We search 9 crystals that contain zinc for a band gap of 0.9 eV, within 0.1 eV, and calculate the band gap for one candidate at a time with LDA in GPAW 26.7.0. Before these calculations, we relax the crystal structures with PBEsol. The following table gives the mean atomic mass for each candidate, which is known before the search.

| candidate | mean atomic mass (u) |
|---|---|
| ZnAlGaO4 (Imma) | 32 |
| Mg2ZnCdO4 (Cm) | 36 |
| Hf3ZnGa3Co2 (P-6) | 103 |
| Na2ZnSe2 (Ibam) | 54 |
| MgZnHg2Te4 (Pmm2) | 125 |
| Zn3CdTe4 (P-43m) | 102 |
| MgZn3O4 (Pmm2) | 36 |
| ZnCN2 (I-42d) | 26 |
| ZnCO3 (R-3c) | 25 |

For crystals that contain zinc, earlier results link a higher mean atomic mass to a smaller band gap in most cases, and this guides the choice.

Our first calculation treats ZnCN2 and gives a band gap of 3.4 eV. With the result above the target, we turn to a higher mean atomic mass. The candidate Zn3CdTe4 has a mean atomic mass of 102 u and gives 0.9 eV. That is close enough to 0.9 eV, and the search ends with this crystal.